Determination of the biaxial strain in the (001) plane that sets the density of HfTiO4 (P2_12_12)

The aim is to find the biaxial strain in the (001) plane at which HfTiO4 (P2_12_12) has a density of 7.221 g/cm³, within 0.010 g/cm³. The density is calculated with PET-OMat-S in UPET. The settings at which a run can be performed are -3, -2, -1 and 0 %, and no intermediate values are available.

The first run, at 0 %, gives 7.015 g/cm³. -2 % is chosen next because the value so far is too low and stretching a crystal usually lowers its density. It gives 7.154 g/cm³. A straight line through the last two runs reaches the target at about -3.0 %. The nearest available setting is -3 %, which gives 7.222 g/cm³. The value is within the tolerance. The search ends.